## How to search crystals of 5 elements for a target band gap

Among 11 crystals of 5 elements, we look for one whose band gap comes to 3.06 eV, allowing 0.10 eV either way. We calculate the band gap with PBEsol in Quantum ESPRESSO, one crystal at a time. Before these calculations, the crystal structures had been relaxed with PBE.

We already know the mean atomic mass of every candidate. It is shown in the table below.

```
candidate            mean atomic mass (u)
ZrHfTi2Cr2N6 (C2)                    46.1
ZrHfSiGeO8 (I-4m2)                   41.5
BaSrCoNiO5 (Pmmm)                    47.0
ScAlGaInO6 (R3)                      35.2
Ge3SnTe2SeS (Pm)                     87.9
Ti4Ni4PtSi2Ge (Pm)                   62.5
ScAlGaInO6 (Cm)                      35.2
LiNbAgSbO6 (R3)                      42.5
BaNaAgSnSe4 (C2)                     87.8
ZrHf2Ti3C2N4 (Amm2)                  56.0
Ga4In6Sb3AsP6 (Pm)                   79.7
```

When we choose among the candidates, a pattern from earlier results helps. In crystals of 5 elements, those with a higher mean atomic mass mostly have a smaller band gap. To begin, we calculate BaNaAgSnSe4 and obtain a band gap of 0.60 eV. Too low, so next comes ZrHf2Ti3C2N4 with a lower mean atomic mass of 56.0 u, giving 0.00 eV. The result for ZrHf2Ti3C2N4 moved away from the target, against the rule of thumb. So the mean atomic mass is not all that matters here. We continue the search. Since the value is too low, a crystal with a lower mean atomic mass is chosen next. This is ScAlGaInO6 (R3), with 35.2 u, and it gives 3.04 eV. We can stop here: this crystal meets the target of 3.06 eV.